Biaxial strain in the (001) plane as a route to a target volume per atom in Zr2HfTi3N6 (Cm)

Calculations with PBEsol in VASP 6.6.1 are used to find the biaxial strain in the (001) plane at which Zr2HfTi3N6 (Cm) has a volume per atom of 10.164 Å³. A deviation of up to 0.040 Å³ is accepted. Only -3, -1.5, 0, +1.5 and +3 % are possible as settings for the runs.

At 0 %, the first value is 10.521 Å³. So far the result is too high. It is known that stretching a crystal usually gives it more volume. This points to -1.5 % as the next setting, which gives 10.297 Å³. A straight line through the last two points crosses the target at about -2.4 %. Of the available settings, -3 % is nearest. It gives 10.077 Å³. The target of 10.164 Å³ lies between the results for -3 % and -1.5 %, which are neighbouring settings. Neither result is within the tolerance. The closer one is -3 %, with 10.077 Å³. A straight line between the two results reaches the target at about -2.4 %.